We want the pressure at which NaCu3O2 (R-3m) has a lattice parameter c of 8.121 Å, to within 0.030 Å. The runs use PBEsol in VASP 6.6.1. The available settings are 0, 2.5, 5 and 10 GPa. There are no runs at any other setting.

First run, at 5 GPa: 7.989 Å.

We know that pressure usually shortens the lattice parameters. With the current value too low, that points to 0 GPa, and the run there gives 8.279 Å.

A linear estimate from the last two runs gives about 2.7 GPa. The closest available setting is 2.5 GPa, and it gives 8.123 Å.

Inside the tolerance. The search finishes after three runs.

Here are all the runs from above, in the order they were done.

```
pressure (GPa)  c (Å)
5               7.989
0               8.279
2.5             8.123
```